We calculate the band gap of Na2S (antifluorite) with LDA in FLEUR MaX-R8.1 at several values of the biaxial strain in the (001) plane, and stop when it reaches 2.273 eV within 0.008 eV. These calculations start from structures that we relax beforehand with PBE. We restrict the search to -1.6, -0.8, 0, +0.8 and +1.6 %, since the setup allows runs at these settings only.

We begin with a run at 0 %, which gives 2.217 eV. We are below the target, but one result cannot show the direction. A second run at +1.6 % gives 2.116 eV. By a linear estimate, the target lies at about -0.89 %. The run at -0.8 %, the nearest available setting, gives 2.244 eV. Drawing a straight line through the last two results, we expect the target at about -1.34 %. The closest setting we can use is -1.6 %, which gives 2.270 eV. This is within the tolerance, so the search ends.